# The biaxial strain in the (001) plane required for a chosen strain normal to the plane in KTaO3 (cubic perovskite)

At which biaxial strain in the (001) plane does the strain normal to the plane of KTaO3 (cubic perovskite) come to -0.69 %, to within 0.07 %? We answer this question with PBE calculations in CP2K 2026.2. The search is restricted to the settings at which runs can be performed, namely -2, -1, +1 and +2 %.

At -2 %, the initial run gives 0.76 %.

Because a crystal that is stretched in a plane usually gets thinner across it, a result that is too high tells us on which side of the current setting to look. The next run uses +1 % and yields -0.35 %.

From a linear estimate based on the last two runs, the target should be reached at about +1.9 %. The run at +2 %, the nearest possible setting, gives -0.69 %.

This value is close enough to -0.69 %, and the search is complete after three runs.